Screening crystals that contain scandium by volume per atom

Goal: a volume per atom of 17.75 Å³, within 0.70 Å³, among 15 crystals that contain scandium. The volume per atom comes from PET-OMat-S calculations in UPET 0.3.1, one candidate at a time. The following table gives the known mean atomic mass for every candidate.

```
candidate      structure  mean atomic mass (u)
YSc2In3N6             C2                 50.61
ScAl               Fd-3m                 35.97
Li3Sc2AlAs3I3       P31m                 61.93
LuYSc8Ga2N12        C2/m                 38.79
ScIn3N4               Pm                 55.68
Sc2BN3             P-3m1                 23.79
ScGeBiTe4          I-4m2                119.57
ScNiP               Pnma                 44.87
ScGa2Mo             Pmm2                 70.09
ScNb2GaO8           C222                 35.71
Sc3FeC4             Immm                 29.84
ScAgTeS               P1                 78.12
LuScC3N6              Cm                 30.91
La2ScBiO6         P4/mmm                 62.77
YScGaN3               Cm                 40.93
```

The choice is guided by earlier results for crystals that contain scandium. In these, crystals with a higher mean atomic mass mostly also have a larger volume per atom. I start with Sc2BN3, which gives 9.48 Å³. Since the value is too low, a higher mean atomic mass is needed. ScIn3N4 has 55.68 u and gives 15.72 Å³. A linear estimate from the last two results gives a mean atomic mass of about 66.05 u. The closest remaining candidate is La2ScBiO6 (62.77 u). Its result is 15.56 Å³. Against the tendency, La2ScBiO6 moved the value away from the target. Mean atomic mass is clearly not all that counts. I continue. Since the value is too low, a higher mean atomic mass is needed. ScAgTeS has 78.12 u and gives 28.90 Å³. Since the value is too high, a lower mean atomic mass is needed. ScGa2Mo has 70.09 u and gives 17.41 Å³. That matches the target of 17.75 Å³, and the search stops after five runs.